The goal is a lattice parameter a of 6.538 Å for HgSe (zinc blende), within 0.030 Å. We vary the share of Hg replaced by Pb and calculate with r2SCAN in GPAW. Calculations are available only at 0, 25, 50, 75 and 100 %.

A first run at 0 % yields 6.202 Å. The search began at an end of the available settings. That result falls short of the target. The next candidate is 25 %, on the only side left. It yields 6.361 Å.

A linear estimate from the last two runs gives about 53 %. We run at 50 %, the closest setting, and obtain 6.519 Å. At 50 %, the result is 6.519 Å. This is within the tolerance. The search needed three runs.